At which pressure does the volume per atom of CuBiF4 (R-3m) come to 13.856 Å³, within 0.090 Å³? Calculations with PBE in Quantum ESPRESSO 7.5 are used to answer this. No runs can be made at settings other than 0, 2.5, 5, 7.5 and 10 GPa.

Starting at 0 GPa, the result is 14.836 Å³.

The last result is too high. Given that pressure lowers the volume per atom, the search moves to 5 GPa. This setting yields 13.810 Å³. The value falls inside the tolerance, which ends the search.